## Search among crystals of space group Cmmm by volume per atom

Using VASP and PBE, the volume per atom of 10 crystals of space group Cmmm is calculated one candidate at a time until a value of 13.6 Å³ within 0.2 Å³ is found. For every candidate, the mean atomic mass is available in advance, as listed here.

| candidate | mean atomic mass (u) |
|---|---|
| TiRuO4 | 35 |
| ZrHfO4 | 56 |
| TmNiSn4 | 117 |
| TiNiSi3 | 38 |
| TaGa | 125 |
| In3Ag5O4 | 79 |
| Zr3VN4 | 48 |
| WMoSi4 | 65 |
| LuMnGe2 | 94 |
| Sc3TaO7 | 39 |

A trend is known from earlier results for crystals of space group Cmmm: a higher mean atomic mass mostly goes with a larger volume per atom. It is applied here to guide the choice.

The first candidate is LuMnGe2, with a calculated volume per atom of 16.9 Å³. As the last value lies above the target, WMoSi4, with a lower mean atomic mass of 65 u, follows. It yields 13.6 Å³. This is the crystal that was looked for. The search is concluded after two runs.